The aim is to identify the pressure for which TaNbO4 (Cmmm) exhibits a lattice parameter b of 7.043 Å within 0.003 Å. The calculations employ SevenNet-l3i5 as implemented in SevenNet 0.13.0. The available runs are restricted to settings of 0, 3, 6 and 9 GPa.

A first calculation is made at 9 GPa, giving 7.006 Å. The current value is too low. As pressure usually shortens the lattice parameters, the appropriate next setting is 6 GPa, for which the calculation returned 7.025 Å. The straight line through the preceding two runs meets the target at roughly 3.2 GPa. At the nearest available setting, 3 GPa, the result is 7.045 Å. The result agrees with the target of 7.043 Å within the tolerance, which concludes the search.

The runs described above are listed below in the order in which they were carried out.

| pressure (GPa) | b (Å) |
|---|---|
| 9 | 7.006 |
| 6 | 7.025 |
| 3 | 7.045 |